Search among films that contain antimony for a target surface energy

The task is to find which of 14 films that contain antimony has a surface energy of 0.160 J/m², to within 0.040 J/m². The surface energy is calculated for one candidate at a time with PBE in VASP 6.6.1. The table below lists the mean nearest-neighbour distance of every candidate, as obtained in earlier calculations.

| candidate | crystal structure | film | mean nearest-neighbour distance (Å) |
|---|---|---|---|
| BiSb3Te5Se(010) | Cm | 8.5 Å | 2.79 |
| Ge2Sb2Te5(010) | Cm | 12.2 Å | 2.80 |
| Ba3Cd2Sb4(010) | C2/m | 4.9 Å | 3.04 |
| B3SbP2(11-20) | P3m1 | 6.8 Å | 1.98 |
| Sb2Te2Se(010) | Cm | 6.3 Å | 2.78 |
| NaSbSeS(11-20) | R3m | 6.1 Å | 2.59 |
| Al4InSb5(100) | Imm2 | 8.9 Å | 2.70 |
| Ga3SbAsP(010) | Cm | 8.2 Å | 2.44 |
| MnPtSb(110) | half-Heusler | 11.0 Å | 2.64 |
| Al4SbAs2P(11-20) | R3m | 10.2 Å | 2.45 |
| GaIn2Sb2As(010) | Imm2 | 13.5 Å | 2.67 |
| InSb(010) | Pmmn | 6.0 Å | 3.11 |
| In2Sb2Te5Se(010) | Cm | 4.3 Å | 2.74 |
| AlB2SbP2(11-20) | P3m1 | 7.2 Å | 2.06 |

In films that contain antimony, earlier calculations show the surface energy tending to be lower when the mean nearest-neighbour distance is larger. Candidates are chosen with this in mind.

First candidate: AlB2SbP2(11-20), giving a surface energy of 0.749 J/m².

Since the value is too high, the search moves to a larger mean nearest-neighbour distance and takes MnPtSb(110) (2.64 Å), which yields 1.010 J/m².

Contrary to the rule of thumb, MnPtSb(110) took the value further from the target, which shows that more than the mean nearest-neighbour distance is involved. Being too high, this points towards a larger mean nearest-neighbour distance. The candidate InSb(010), with a mean nearest-neighbour distance of 3.11 Å, gives 0.143 J/m².

This crystal fits the target, and the search stops here.